Finding the pressure that gives Ba4Zr3TiO12 (P4/mmm) a chosen change in volume per atom

In this search, the setting that changes is the pressure, and the goal is a change in volume per atom of -3.75 % for Ba4Zr3TiO12 (P4/mmm), within 0.20 %. All runs use r2SCAN in VASP. The calculations can only be carried out at a fixed set of settings, namely 2, 4, 6 and 8 GPa.

We begin at 2 GPa, which gives -1.16 %. The first run already used a setting at one end of the available range, and its result came out too high. That leaves only settings on one side to try, so the next run uses 4 GPa. It gives -2.26 %.

The last two points, joined by a straight line, suggest about 6.7 GPa. So the next run is at 6 GPa, the nearest setting, with a result of -3.30 %. That was a move in the right direction, though it fell short. Going further, to 8 GPa, gives -4.28 %. No available setting hits the target. The neighbouring settings 6 GPa and 8 GPa bracket -3.75 %, yet both results miss it by more than the tolerance allows. The nearest is 6 GPa, which gives -3.30 %, and a linear estimate between them places the target at roughly 6.9 GPa.